Searching crystals with the Heusler structure for a given heat capacity at 300 K

The question is which of 15 crystals with the Heusler structure has a heat capacity at 300 K of 23.36 J/(K·mol of atoms), within 0.10 J/(K·mol of atoms). The heat capacity at 300 K is calculated with PET-OMAD-S in UPET, for one candidate at a time. Earlier calculations give the volume per atom for every candidate. They are listed below.

| candidate | volume per atom (Å³) |
|---|---|
| AlGaRu2 | 13.2 |
| ZrCdAg2 | 18.4 |
| LuInPd2 | 18.1 |
| VInFe2 | 12.8 |
| LiCo2Ge | 10.5 |
| LiGa2Ru | 13.4 |
| VAlFe2 | 11.2 |
| VGaFe2 | 11.2 |
| LiAlCu2 | 12.3 |
| Sc2ZnCd | 19.7 |
| LiGa2Rh | 13.4 |
| LiAlAg2 | 15.2 |
| YScCu2 | 18.4 |
| YAu2Sn | 20.8 |
| AlGaCo2 | 11.3 |

The choice is guided by earlier results. For crystals with the Heusler structure, those with a larger volume per atom mostly show a higher heat capacity at 300 K. The search begins with AlGaCo2, which gives 22.73 J/(K·mol of atoms). The value is too low. So the search moves to a larger volume per atom. The next candidate is VInFe2 (12.8 Å³), which gives 23.25 J/(K·mol of atoms). By a linear estimate, the target needs a volume per atom of about 13.1 Å³. Among the remaining crystals, AlGaRu2 is closest (13.2 Å³). It gives 23.29 J/(K·mol of atoms). This crystal is the one sought. The search took three runs.